Aim: among 9 crystals of space group P4/mmm that contain fluorine, find one with a linear thermal expansion coefficient at 300 K of 19.29 ×10⁻⁶/K, within 0.70 ×10⁻⁶/K. Candidates are calculated one by one with PBEsol in VASP 6.6.1. Candidates and their Debye temperature from prior calculations:

```
candidate	elastic Debye temperature (K)
BaSrF4	319
CsRbF2	193
Na2HF	487
SrPbF4	282
Cs2HF	163
RbKF2	268
CaPbF4	309
SrCaF4	421
BaPbF4	249
```

For crystals of space group P4/mmm that contain fluorine, Debye temperature and linear thermal expansion coefficient at 300 K have mostly moved in opposite directions in earlier results: a higher Debye temperature, a smaller linear thermal expansion coefficient at 300 K. Candidates are picked accordingly. First run on Cs2HF: 42.84 ×10⁻⁶/K. The result is too high. The next candidate is SrCaF4, with a higher Debye temperature of 421 K. It gives 18.96 ×10⁻⁶/K. This crystal meets the target within tolerance, found after two runs. End of search.